# Screening crystals that contain silicon by bulk modulus

Question: which of 11 crystals that contain silicon has a bulk modulus of 83.5 GPa, within 6.0 GPa? The bulk modulus is calculated one candidate at a time with GFN1-xTB in tblite 0.8.0.

Known volumes per atom of the candidates, from earlier calculations:

```
candidate  structure  volume per atom (Å³)
Si5SnN8          I-4                 10.91
SiSn7          P-43m                 32.48
ZrSi4GeN8       C2/m                  9.64
Si14GeSn       P-4m2                 22.62
Si4Ge3C        P-43m                 19.48
Si3Ge3Sn2       P3m1                 25.11
Si5GeSn2        Amm2                 24.50
SiC            P-6m2                 11.66
Si5Ge7            P3                 23.31
Si5Sn3            Pm                 25.47
Si4GeSnN8        R3m                  9.49
```

Earlier results for crystals that contain silicon show that those with a larger volume per atom mostly have a lower bulk modulus. This guides the choice of the next candidate. Run 1, Si4Ge3C: 99.6 GPa. Above target. Next is Si14GeSn, with a larger volume per atom of 22.62 Å³: 82.1 GPa. The result is close enough to 83.5 GPa, and the search ends with this crystal.